# Selection of crystals of space group Cmmm with a given density

Among 17 crystals of space group Cmmm, a crystal with a density within 0.3 g/cm³ of 4.8 g/cm³ is sought. Each candidate is calculated in turn with PBE, using GPAW. The following table lists the mean atomic mass of each candidate, which is already available.

```
candidate   mean atomic mass (u)
VBiN2F2                    54.32
HfSi2SnO8                  40.11
Ir2RuWO8                   66.45
Ba3Ti2SnO9                 51.36
Zr2Ag                      96.77
ZrNb5N6                    53.32
Fe2NiPt                    91.37
RbK3F4                     34.84
ZrSi                       59.65
RhIrO4                     59.85
HfSi                      103.29
ZrFeH2                     37.27
TaAl2                      78.30
ZrTi2Si2Ge                 52.63
TiSi                       37.98
AlCu2Ir                    86.57
TiVSi2                     38.74
```

Since earlier results for crystals of space group Cmmm mostly pair a higher mean atomic mass with a higher density, the candidates are chosen accordingly.

1. For the first candidate, Ir2RuWO8, the density comes out as 10.0 g/cm³.
2. Being above the target, this calls for a lower mean atomic mass. RbK3F4, at 34.84 u, gives 2.8 g/cm³.
3. A straight line through the last two results puts the target at a mean atomic mass of about 43.62 u. Of the remaining candidates, HfSi2SnO8 comes nearest (40.11 u) and gives 6.4 g/cm³.
4. A linear estimate from the last two results places the target near a mean atomic mass of 37.77 u. The closest remaining candidate is TiSi, at 37.98 u, with 4.3 g/cm³.
5. Below the target, the search moves to a higher mean atomic mass and takes TiVSi2 (38.74 u). This gives 4.6 g/cm³.

This crystal meets the target of 4.8 g/cm³ within the tolerance, and the search stops.